We have 9 point defects in crystals that contain aluminium and want one with a maximum gap near the Fermi level of 0.630 eV, within 0.070 eV. The maximum gap near the Fermi level is calculated for one candidate at a time, with SCAN using VASP.

The following table shows the distance to the site's neighbours of the candidates, as found in earlier calculations.

| candidate | crystal structure | defect | mean distance to neighbours (Å) |
|---|---|---|---|
| AlGa5As4P2 | Pm | 25% Ge | 2.45 |
| AlSb | wurtzite | Te-doped, −0.75% biaxial strain in the (0001) plane, cell of 36 atoms | 2.74 |
| Ga3AlN4 | P-43m | Mg-doped, cell of 32 atoms | 2.04 |
| MgAlGaO4 | R3m | 25% N | 2.04 |
| Al4CO4 | Cmc2_1 | 12.5% S | 2.19 |
| AlInAsP | P3m1 | Pb-doped, cell of 36 atoms | 2.75 |
| Al4Sb3P | Cm | 16.7% Te | 2.73 |
| ScAlIn2N4 | P-42m | 25% Cd | 2.22 |
| Al5InP6 | C222 | Te-doped, cell of 24 atoms | 2.71 |

Among point defects in crystals that contain aluminium, earlier results show a general pattern: where the distance to the site's neighbours is larger, the maximum gap near the Fermi level is mostly smaller. This helps guide the search.

For the first candidate, Te-doped AlSb, the maximum gap near the Fermi level is 1.287 eV.

This is above the target. A larger distance to the site's neighbours should help. Pb-doped AlInAsP has a distance to the site's neighbours of 2.75 Å, and its result is 0.607 eV.

With this result the search ends: this crystal is the one that was looked for.